The volume per atom of Ba2TiSnO6 (Pmm2) as a function of biaxial strain in the (100) plane

Problem: determine the biaxial strain in the (100) plane that gives Ba2TiSnO6 (Pmm2) a volume per atom of 14.542 Å³ ± 0.050 Å³. Method: PBE, as run in VASP. The admissible settings are -2.4, -1.2, 0, +1.2 and +2.4 %, and no values between them are computed.

We begin at 0 %, which yields 14.079 Å³. Result so far: too low. Physical basis for the next step: stretching a crystal usually gives it more volume. Next setting: +2.4 %, giving 14.546 Å³. This is within the tolerance, so the search ends. Interpolation between the calculated points puts exactly 14.542 Å³ near +2.38 %.